Out of 13 crystals that contain nickel, which one has a Young's modulus of 172.52 GPa, within 3.00 GPa? We calculate Young's modulus one candidate at a time with EAM in LAMMPS 22 Jul 2025.

Earlier calculations give us the volume per atom for each candidate, listed here:

| candidate | volume per atom (Å³) |
|---|---|
| FeNi5Pt2 (P4/mmm) | 11.51 |
| Ni2Mo (P6_3/mmc) | 12.78 |
| Ni2Cu7 (P-31m) | 11.71 |
| AlFeNi6 (P4/mmm) | 11.48 |
| Ta3Ni4 (R-3) | 13.32 |
| CoNiCu (Imm2) | 11.26 |
| FeNi6Pt (Cmcm) | 11.13 |
| Zr3Al3NiCu2 (P-62m) | 16.46 |
| Co5Ni4Pt (P3m1) | 11.40 |
| Fe4Co3Ni (Im-3m) | 11.41 |
| FeCoNi5Pt (Immm) | 11.12 |
| Fe6CoNi2Pd2Pt (Cm) | 12.24 |
| Fe4CoNi2Cu (P4/mmm) | 11.51 |

In crystals that contain nickel, the trend from earlier results is that the Young's modulus is mostly lower where the volume per atom is larger. We'll let that guide the choice.

1. We begin with AlFeNi6 and get a Young's modulus of 161.15 GPa.
2. This is too low. A crystal with a smaller volume per atom is next. This is FeCoNi5Pt, with a volume per atom of 11.12 Å³. It gives 187.43 GPa.
3. A straight line through the last two results puts the target at a volume per atom of about 11.32 Å³. The closest remaining candidate is CoNiCu, at 11.26 Å³, and it gives 186.54 GPa.
4. The value being too high, the search turns to Fe4Co3Ni, which has a larger volume per atom (11.41 Å³). Its calculated value is 164.66 GPa.
5. Too low. Next is Co5Ni4Pt, whose volume per atom is smaller at 11.40 Å³, and it gives 170.96 GPa.

So Co5Ni4Pt is our crystal, with 170.96 GPa. That took five runs.